How the biaxial strain in the (10-10) plane sets the mean nearest-neighbour distance of In4As3N (R3m)

The question here is at which biaxial strain in the (10-10) plane the mean nearest-neighbour distance of In4As3N (R3m) comes to 2.4068 Å, to within 0.0010 Å. Calculations with LDA in the unnamed code are used to find it. Calculations can be run only at the settings -2.4, -1.2, 0, +1.2 and +2.4 %.

Our starting point is +2.4 %. There the result is 2.4358 Å. We know that stretching a crystal usually moves its atoms apart. With the current value too high, this points to +1.2 % as the next setting, and the run there gives 2.4323 Å.

That step helped, though not enough, so we continue to -1.2 %. The result there is 2.4185 Å. If we draw a straight line through the last two results, it meets the target near -3.2 %. We therefore run at -2.4 %, the closest available setting, and obtain 2.4073 Å. This is within the tolerance, so the search ends here.